For Ni2Pd3PtSi3 (Amm2), we look for the thickness of a film with (010) faces that gives a mean nearest-neighbour distance of 2.3458 Å, accepting a deviation of 0.0020 Å. The runs are done with the unnamed code at the r2SCAN level. For this question, only the settings 5.3, 10.6, 15.8 and 21.1 Å are open to us in the runs.

We start at 15.8 Å and obtain 2.3418 Å. Too low. To learn the direction, we make a second run at 10.6 Å, which yields 2.3343 Å. Wrong direction. A run on the other side, at 21.1 Å, gives 2.3466 Å. This lies within the tolerance around the target of 2.3458 Å, so the search ends after three runs.